Finding the strain along [0001] under uniaxial stress that gives InCuO2 (P6_3/mmc) the band gap we want

We want to find the strain along [0001] under uniaxial stress at which InCuO2 (P6_3/mmc) has a band gap of 0.280 eV, give or take 0.010 eV. To get there, we run AM05 in Quantum ESPRESSO 7.5. The runs are limited to 0, +1, +2 and +3 %, with nothing in between.

Starting at +2 %, we get 0.242 eV.

We're under the target. To see which way things go, we try +3 %, and that gives 0.186 eV.

A linear estimate based on the last two runs says about +1.3 %. The nearest setting we have is +1 %, giving 0.305 eV.

So the search ends without a match. The settings +1 % and +2 % sit next to each other and bracket 0.280 eV, yet both miss the tolerance. The best we have is +1 % with 0.305 eV, and interpolating linearly puts the target at roughly +1.4 %.